The aim is to find which of 11 crystals of space group P-42_1m that contain oxygen has a mean nearest-neighbour distance of 1.84 Å, within 0.01 Å. The mean nearest-neighbour distance is calculated for one candidate at a time with SevenNet-l3i5 in SevenNet 0.13.0. Each candidate's mean atomic mass is known in advance and is given in the following table.

| candidate | mean atomic mass (u) |
|---|---|
| TiGeO4 | 30.75 |
| Sr2CdSi2O7 | 37.98 |
| HfGeO4 | 52.52 |
| GeSnO4 | 42.56 |
| Sr2MgSi2O7 | 30.64 |
| AlGaTeO6 | 35.59 |
| HfVO4 | 48.90 |
| Ta2CuO6 | 57.94 |
| HfSnO4 | 60.20 |
| MgTaNbO6 | 43.79 |
| SnSiO4 | 35.13 |

The next candidate was chosen using a trend from earlier results for crystals of space group P-42_1m that contain oxygen: a higher mean atomic mass mostly goes with a larger mean nearest-neighbour distance.

We start with HfVO4, which gives a mean nearest-neighbour distance of 1.96 Å. The result is above the target, so we choose a crystal with a lower mean atomic mass, namely Sr2MgSi2O7 (30.64 u). It gives 1.82 Å. A straight line through the last two results suggests a mean atomic mass near 33.25 u. Of those remaining, SnSiO4 (35.13 u) is closest, and it gives 1.85 Å. This is within the tolerance, and the search ended after three runs with this crystal.